### Finding the biaxial strain in the (0001) plane that gives Cd2TeSe (R3m) the wanted volume per atom

Calculations with UPET at the PET-MAD-S 1.6+D3(BJ) level are employed to determine the biaxial strain in the (0001) plane at which the volume per atom of Cd2TeSe (R3m) equals 31.049 Å³ within 0.070 Å³. Calculations are available only at -2, -1, 0, +1 and +2 %, so the answer has to be drawn from these settings.

The search begins at 0 %, where the result is 31.416 Å³.

The result so far was too high, and since stretching a crystal usually gives it more volume, the next run used -1 %, which gave 31.041 Å³.

Since 31.041 Å³, obtained at -1 %, meets the target of 31.049 Å³, the search concludes after two runs.